The target is a volume per atom of 11.26 Å³ for AlCo (CsCl type), within 0.10 Å³. The setting to vary is the share of Co replaced by Ir. Each run uses PBEsol in VASP. Only the following settings can be computed: 0, 33.3, 66.7 and 100 %.

We start at 100 %. The result is 13.37 Å³. An extreme setting was tried first. The value there is too high. Only one direction is left open. Setting 66.7 % is run next. It yields 12.79 Å³.

This moved toward the target but did not reach it. The next setting is 0 %, beyond the last. It yields 11.24 Å³. That lies within the tolerance. The search took three runs.